## Selecting a crystal with a target volume per atom from crystals of space group Pm-3m

To identify a crystal with a volume per atom of 34.7 Å³ (tolerance 1.0 Å³) among 13 crystals of space group Pm-3m, r2SCAN calculations were run in VASP for one candidate at a time. The table below lists the mean atomic mass, known in advance for each candidate.

| candidate | mean atomic mass (u) |
|---|---|
| Be | 9.01 |
| Mg3SiO | 23.40 |
| Sr | 87.62 |
| Gd | 157.25 |
| Zn | 65.38 |
| Cl | 35.45 |
| CaB6 | 14.99 |
| Ge | 72.63 |
| Y | 88.91 |
| Si | 28.09 |
| Ca | 40.08 |
| CaSn3Se4 | 89.01 |
| Os | 190.23 |

The choice was guided by earlier results for crystals of space group Pm-3m, in which a higher mean atomic mass mostly went with a larger volume per atom. The search began with Be, which gave 10.2 Å³. The next candidate, CaSn3Se4, was chosen for its higher mean atomic mass of 89.01 u, because the previous value was too low. It gave 27.1 Å³. The value was below the target. A crystal with a higher mean atomic mass, Gd at 157.25 u, was calculated next and yielded 34.5 Å³. With this result, the crystal that was looked for had been found.